The aim was to find the biaxial strain in the (100) plane that brings the density of Ag2W3 (Fmmm) to 15.704 g/cm³, within 0.030 g/cm³. The calculations used PBEsol in VASP. Only the settings -1.2, 0, +1.2 and +2.4 % can be computed.

The first run, at -1.2 %, gave 16.039 g/cm³. So far the result is too high. It is known that stretching a crystal usually lowers its density. The search therefore moves to 0 %. There the value is 15.871 g/cm³.

The last two runs define a straight line that meets the target at roughly +1.2 %. The nearest setting we could use was +1.2 %, and it gave 15.691 g/cm³. This lies within the tolerance of the target value. No further runs are needed.